So here's the problem: for TiO (P-62m), what biaxial strain in the (0001) plane gives a Sommerfeld coefficient of 0.31 mJ/(K²·mol of atoms), to within 0.01 mJ/(K²·mol of atoms)? We'll work it out with PBEsol+DMFT calculations in w2dynamics 1.1.5 on the bands of Quantum ESPRESSO 7.5. The structures weren't relaxed again. They had been relaxed with r2SCAN before. The calculations assume a paramagnet at 600 K. Runs exist for -1.5, -0.75, 0, +0.75 and +1.5 %. Those are the only settings we can pick from.

So first we try 0 %. That gives 0.26 mJ/(K²·mol of atoms). We're below the target, and from one run we can't see which way to go. The next run, at -0.75 %, gives 0.23 mJ/(K²·mol of atoms).

If we draw a straight line through the last two runs, it reaches the target at about +1.25 %. The nearest setting we can use is +1.5 %, and that gives 0.31 mJ/(K²·mol of atoms). This is close enough to the target of 0.31 mJ/(K²·mol of atoms), and we can stop.

The table below gathers the runs we just walked through, listed in the order they were done.

| strain (%) | Sommerfeld coefficient γ (mJ/(K²·mol of atoms)) |
|---|---|
| 0 | 0.26 |
| -0.75 | 0.23 |
| 1.5 | 0.31 |